Adjusting biaxial strain in the (0001) plane to reach a target minimum direct gap in Zn2SiSnO6 (R3)

Target: a minimum direct gap of 2.857 eV for Zn2SiSnO6 (R3), within 0.030 eV. Setting varied: biaxial strain in the (0001) plane. Method: PBE in CP2K. Keep in mind that the geometries come from an earlier relaxation with r2SCAN. Keep in mind that the calculations are available at -2.4, -1.2, 0, +1.2 and +2.4 % and at no other settings.

We start at 0 %. This gives 2.555 eV.
The value is below the target. With only one point we cannot tell the direction, so we try -2.4 %, which gives 2.849 eV.
That result is close enough to the target, and the search ends.